Target for this series: a volume per atom of 12.91 Å³ for SrVInO4 (I4mm), within 0.04 Å³, by adjusting the pressure. Calculations are done with PET-OMat-S in UPET. The accessible settings are limited to 0, 2.5, 5 and 7.5 GPa, and the answer is therefore confined to these values.

At 0 GPa, the result was 13.38 Å³. It is known that pressure lowers the volume per atom. As the present value is too high, the search moved to 2.5 GPa, which gave 13.12 Å³. According to a linear estimate based on the last two runs, the target lies at about 4.5 GPa. The nearest possible setting is 5 GPa, and it gave 12.88 Å³. The result agrees with the target of 12.91 Å³ within the tolerance, so no further runs are needed. The search took three runs.

All runs mentioned so far are summarised below, in the order they were made.

| pressure (GPa) | volume per atom (Å³) |
|---|---|
| 0 | 13.38 |
| 2.5 | 13.12 |
| 5 | 12.88 |